**Finding the shear strain between [110] and [001] that gives Rh (fcc) a target mean nearest-neighbour distance**

Target: a mean nearest-neighbour distance of 2.6666 Å for Rh (fcc), within 0.0030 Å. The shear strain between [110] and [001] is varied in PET-OMat-S runs with UPET. Runs are possible only at 0, +2.25, +4.5 and +6.75 %.

First run at 0 %: 2.7079 Å. Because the first run already sits at the end of the available range and its result is too high, the search continues on the one remaining side with +2.25 %, which yields 2.6864 Å. From the last two runs, a straight line points to about +4.3 %. Running at the nearest setting, +4.5 %, gives 2.6650 Å. The target, 2.6666 Å, is reached within tolerance, so the search ends here after three runs.